The question was at which strain along [1-100] under uniaxial stress Cd2TeS (R3m) would have a volume per atom of 29.27 Å³, to within 0.02 Å³. Calculations with Stillinger-Weber in LAMMPS were used to answer it. For this question, the available settings were 0, +1, +2 and +3 %, and each run used one of these values.

A first run was made at 0 %. It gave 29.13 Å³. At this point the value was too low. From physics, stretching a crystal usually gives it more volume. Following this, +2 % was run next and gave 29.40 Å³. The last two runs, joined by a straight line, pointed to about +1.0 %. Since the nearest available setting was +1 %, the run was made there. It gave 29.26 Å³. This was within the tolerance of the target, so the search ended.